You wanted to know at which biaxial strain in the (100) plane GaBi2SbTe6 (Cm) has a strain normal to the plane of 1.0 %, to within 0.2 %. I ran rev-vdW-DF2 in VASP 6.6.1 at several settings to find out. For the setting itself, the options are limited to -1.5, -0.75, +0.75 and +1.5 %.

I started at +0.75 %, which gave -0.9 %. With the current value too low, and given that a crystal that is stretched in a plane usually gets thinner across it, the sensible next step was -0.75 %. It produced 0.9 %. With that, the target of 1.0 % is met within the tolerance, and the search is done.